Density of crystals that contain carbon and selection of a candidate

The aim is to identify which of 11 crystals that contain carbon has a density of 1.5 g/cm³, within 0.1 g/cm³. The density is calculated for one candidate at a time with r2SCAN+D3(BJ) in the unnamed plane-wave code.

For guidance, the mean atomic mass of every candidate, known in advance, is tabulated below.

```
candidate       structure  mean atomic mass (u)
TeH6C8               P2_1                    15
H5C7                 P2_1                     7
Si3CO8               C2/m                    19
HSeC2                C2/c                    26
CdH14C14N2Cl2O        P-1                    12
Zr2NbC3             P-3m1                    52
TeH5C5N3              P-1                    17
AgCNO              P2_1/m                    37
RbSrCO3F            P-6m2                    36
Sc4C3N              Pm-3m                    29
H4SeCN2           P-42_1m                    15
```

The choice of candidates is guided by earlier results for crystals that contain carbon, in which a higher mean atomic mass mostly goes with a higher density.

The search begins with H4SeCN2, giving 1.9 g/cm³.

Since the value was above the target, CdH14C14N2Cl2O was tried next, with a lower mean atomic mass of 12 u. The result was 1.8 g/cm³.

To bring the value down, the search moved to a lower mean atomic mass: H5C7, with 7 u, gave 1.3 g/cm³.

After three runs, the search was concluded. According to the guiding rule and the values computed so far, a suitable crystal would be expected to have a mean atomic mass in the range from 7 u to 12 u. None of the remaining candidates lies in this range. Of the crystals examined, H5C7 came closest, with 1.3 g/cm³.